At which share of Ni replaced by Cu does Ni (fcc) have a Young's modulus of 154.45 GPa? We accept a deviation of 6.00 GPa. The calculations use PET-OMat-S in UPET 0.3.1. Only the settings 0, 25, 50, 75 and 100 % can be used for the runs.

Run 1 is at 0 %. We get 242.87 GPa. The result of the first run, at an end setting, is too high. This leaves settings on one side only. So 50 % is the next choice. It gives 180.04 GPa. We draw a straight line through the last two results. It meets the target at about 70 %. We run at 75 %, the closest setting we have, and get 156.45 GPa. This is close enough to 154.45 GPa. We stop after three runs.